I want to know at what shear strain between [110] and [001] the band gap of SnO2 (Fd-3m) comes to 3.50 eV, within 0.01 eV, and I determine this from HSE06@PBE calculations run in GPAW. The geometries come from an earlier relaxation with r2SCAN. For this check, calculations are possible at 0, +1.5, +3 and +4.5 % only, and I cannot add intermediate settings.

My first setting was 0 %, which gives 3.64 eV. The first run was at the end of the setting range, and its value was too high. With only one direction left, I moved to +3 %, which gave 3.56 eV.

A linear estimate from the last two points puts the target near +5.2 %. I ran the closest setting, +4.5 %, and got 3.50 eV. This is close enough to the target of 3.50 eV, and the search ends after three runs.